This search covers 13 crystals that contain aluminium. The target is a band gap of 2.20 eV, within 0.10 eV, calculated with PBEsol in VASP 6.6.1 for one candidate at a time. Values of mean nearest-neighbour distance from prior calculations are available for all candidates:

\begin{tabular}{lr}
\hline
candidate & mean nearest-neighbour distance (Å) \\
\hline
Mn3Al2Co3 (P-4m2) & 2.4756 \\
LiZr2AlO6 (Pmm2) & 1.9716 \\
Al4SiSnO10 (Amm2) & 1.8313 \\
Sc2AlIn3N6 (C2/m) & 2.1788 \\
Al2AgAuS4 (I-4) & 2.3212 \\
Ga3AlN4 (Cm) & 1.9195 \\
Al3CoNi2 (P2/m) & 2.4534 \\
Al2CdSe4 (spinel) & 2.5717 \\
Ti3Al2W3C4 (P-3m1) & 2.2149 \\
MgAlInTe2S2 (C2) & 2.4300 \\
AlGa6InAs4P4 (P1) & 2.3902 \\
CsAlSe2 (Fd-3m) & 2.8432 \\
MgAlNO (Pmc2\_1) & 1.8865 \\
\hline
\end{tabular}

Within crystals that contain aluminium, earlier data show that crystals with a larger mean nearest-neighbour distance mostly have a smaller band gap. This is used to direct the search. First, Ti3Al2W3C4 is calculated, giving 0.00 eV. This is too low, so a crystal with a smaller mean nearest-neighbour distance is taken next: Al4SiSnO10, whose mean nearest-neighbour distance is 1.8313 Å. It gives 3.69 eV. From a straight line through the last two points, a mean nearest-neighbour distance of about 1.9862 Å is expected to meet the target. LiZr2AlO6 comes closest at 1.9716 Å and gives 2.18 eV. With the target at 2.20 eV, this result is close enough, and the search concludes with this crystal.